We search 10 crystals that contain gallium for a band gap of 2.0 eV, within 0.1 eV, calculating one candidate at a time with PBE0 in VASP 6.6.1.

The table lists the mean nearest-neighbour distance of every candidate, taken from earlier calculations.

```
candidate	structure	mean nearest-neighbour distance (Å)
Mg2GaAuS4	I-42m	2.3540
GaCuSe2	I-42d	2.4279
LiMg2GaS4	I-42m	2.3463
GaSb	zinc blende	2.6539
Mg2GaAgS4	I-42m	2.3601
GaInCu2Se4	I-4	2.4552
Ga4GeSb2Se	I-42m	2.5216
SrGaSiH	P3m1	2.1057
Ga2CuAgSe4	I-4	2.4514
KMg2GaS4	I-42m	2.4192
```

For crystals that contain gallium, previous calculations show a trend: as the mean nearest-neighbour distance rises, the band gap mostly falls. A larger mean nearest-neighbour distance therefore suggests a smaller band gap.

1. First comes Mg2GaAuS4, whose band gap is 3.2 eV.
2. The result is above the target. We turn to GaInCu2Se4, whose mean nearest-neighbour distance is larger at 2.4552 Å, and obtain 1.7 eV.
3. The last two results, joined by a straight line, reach the target at a mean nearest-neighbour distance of about 2.4350 Å. Next comes GaCuSe2, the closest left at 2.4279 Å, which gives 2.0 eV.

This result lies within the tolerance, which identifies the crystal being searched for.